Which biaxial strain in the (001) plane brings the volume per atom of NiIrRu2Si8 (P2/m) to 14.452 Å³? We accept results within 0.008 Å³. Each run is done with VASP at the PBEsol level. Only the settings -1, -0.5, 0, +0.5 and +1 % are available for runs.

The search begins at 0 %, with a result of 14.484 Å³.

The search stands at a value that is too high. It is known that stretching a crystal usually gives it more volume. Following that, the next setting is -1 %. It gives 14.418 Å³.

A linear estimate from the last two points puts the target near -0.48 %. We run -0.5 %, the closest setting. It gives 14.447 Å³.

This value is close enough to the target of 14.452 Å³. The search took three runs.